# Selecting from crystals that contain titanium by formation energy

Among 13 crystals that contain titanium, one with a formation energy of -2.8372 eV/atom within 0.1000 eV/atom is sought. PBE calculations in VASP, one candidate at a time. Each candidate's mean nearest-neighbour distance is already known from earlier calculations:

| candidate | structure | mean nearest-neighbour distance (Å) |
|---|---|---|
| TiV2H4 | I4_1/a | 1.821 |
| TiO2 | P2_1/c | 1.915 |
| Ti3CrFe4S8 | P-3m1 | 2.425 |
| TiWO4 | P2_1/c | 1.990 |
| TiVMn | Imma | 2.551 |
| Ti6GaSn | P-6m2 | 2.881 |
| TiTa8AlC6 | P-6m2 | 2.293 |
| TiRuO3 | R3c | 1.981 |
| ZrTi5O6 | P-6 | 2.043 |
| Hf2Ti2WN5 | Imm2 | 2.174 |
| HfTiNbN3 | I4mm | 2.146 |
| Ti3SiO8 | Immm | 1.870 |
| Ti4ZnGeC2 | P-6m2 | 2.290 |

The search is guided by earlier results for crystals that contain titanium: where the mean nearest-neighbour distance is larger, the formation energy is mostly higher as well. Candidate 1 is Ti6GaSn, with a formation energy of -0.2954 eV/atom. Above the target, so a smaller mean nearest-neighbour distance is tried next. HfTiNbN3, at 2.146 Å, gives -1.5067 eV/atom. The value is above the target, so the next candidate has a smaller mean nearest-neighbour distance. This is Ti3SiO8 (1.870 Å), which gives -2.8922 eV/atom. This crystal is the one looked for, and the search ends here.